This search asks which pressure gives Zn2SeS (P3m1) a lattice parameter c of 12.72 Å, to within 0.01 Å. Each step is a PET-OMat-S+D3(BJ) calculation in UPET 0.3.1. Only the settings 0, 1, 2 and 3 GPa are available for calculation.

A first calculation at 0 GPa yields 12.79 Å.

The value so far is too high. Since pressure usually shortens the lattice parameters, the next run moves to 1 GPa, which gives 12.73 Å.

That meets the target of 12.72 Å within the tolerance, so no further runs are needed.